## The thickness of a film with (001) faces at which ZrTiO4 (P2/c) reaches a target electron affinity

We look for the thickness of a film with (001) faces at which the electron affinity of ZrTiO4 (P2/c) reaches 3.332 eV within 0.030 eV, and answer this with PBEsol calculations in GPAW 26.7.0. The available settings are 5.1, 7.6, 10.2 and 12.7 Å, and no others.

The search begins at 10.2 Å, where the result is 3.845 eV. The result exceeds the target, but one run alone does not indicate the direction. A second run at 12.7 Å gives 3.886 eV.

The direction is wrong. At 7.6 Å, on the opposite side, the result is 3.725 eV. The last step goes the right way but not far enough, so we continue to 5.1 Å and obtain 3.331 eV. The result meets the target within the tolerance, and the search stops after four runs.